Selecting a crystal by mean nearest-neighbour distance from crystals that contain cadmium

This section looks among 14 crystals that contain cadmium for one whose mean nearest-neighbour distance lies within 0.02 Å of 2.43 Å. Each candidate was calculated in turn with PET-MAD-S 1.6+D3(BJ) in UPET.

The search draws on the known mean atomic mass of each candidate, given in this table.

```
candidate      structure  mean atomic mass (u)
Mg2Zn2CdTe5         Imm2                 92.98
Cd2SeS             P-4m2                 83.96
CdI2                R-3m                122.07
MgCd7Te2Se2S4         Pm                 84.53
ZnCdAsI             P3m1                 94.90
Cs3CdPb2F9         P-3m1                 73.10
Cd4HgS5             Imm2                 81.05
Mg3CdSe2S2            Cm                 50.92
CdAg2SnTe4         I-42m                119.66
ZnCdGeS4            Imma                 54.09
Cd2TeSe              R3m                107.85
CdCu2GeSe4         I-42m                 78.50
ZnCdH2F2            Cmmm                 36.30
MgCdHgTe3           C222                120.02
```

Earlier results show a tendency among crystals that contain cadmium: a higher mean atomic mass mostly goes with a larger mean nearest-neighbour distance. This served as a guide for the choice. A first calculation for MgCdHgTe3 gave 2.80 Å. As the result was above the target, the next candidate needed a lower mean atomic mass. Cd4HgS5, with 81.05 u, gave 2.53 Å. From the last two results, a linear estimate pointed to a mean atomic mass of about 66.62 u. Among the remaining candidates, Cs3CdPb2F9 was closest, with 73.10 u, and its result was 2.49 Å. I estimated the required mean atomic mass at about 61.17 u with a straight line through the last two points. ZnCdGeS4, at 54.09 u, was the closest match left and gave 2.42 Å. Its value matches the target of 2.43 Å within the tolerance, so this is the crystal I was looking for.